The thickness of a film with (100) faces giving a mean nearest-neighbour distance of 2.6921 Å ± 0.0020 Å for NbW (Cmmm) is sought. Runs are made with PBEsol in GPAW 26.7.0. Only the settings 6.4, 8, 9.6 and 11.2 Å are available for calculation.

A first run at 8 Å gives 2.6682 Å. Result too low. A second setting, 11.2 Å, is tested to fix the direction. It gives 2.6982 Å. The runs at 8 Å and 11.2 Å lie on either side of the target, so 9.6 Å is tried. 2.6928 Å is obtained. This falls within the tolerance, so no further settings were tried.